The question is this. At what pressure does the lattice parameter c of CrMo3CN3 (Pm) reach 5.6021 Å, within 0.0020 Å? We answer it with PET-MAD-S 1.6 calculations in UPET. Only a fixed set of settings is allowed: 0, 1.5, 3 and 6 GPa.

A first calculation at 0 GPa gives 5.6234 Å. The result so far is too high. Physics gives a guide here: pressure usually shortens the lattice parameters. Following it, we choose 1.5 GPa and obtain 5.6134 Å. On a straight line through the last two results, the target lies at about 3.2 GPa. At 3 GPa, the nearest available setting, we get 5.6035 Å. Done. At 3 GPa we get 5.6035 Å, which meets the target of 5.6021 Å.

The table below lists every run described above, in the order in which they were made.

```
pressure (GPa),c (Å)
0,5.6234
1.5,5.6134
3,5.6035
```